Target volume per atom for WMo3C4 (Pmm2): a search over the biaxial strain in the (001) plane

To find the biaxial strain in the (001) plane for which the volume per atom of WMo3C4 (Pmm2) is 10.51 Å³ (within 0.02 Å³), I ran a series of r2SCAN calculations in VASP. Only 0, +0.8, +1.6 and +2.4 % can be used as settings.

At +2.4 %, the first calculation yields 10.75 Å³.

I found the value to be too high. As stretching a crystal usually gives it more volume, the next setting to try was +0.8 %, and it gave 10.52 Å³. That is close enough to the target of 10.51 Å³, and no further runs were needed.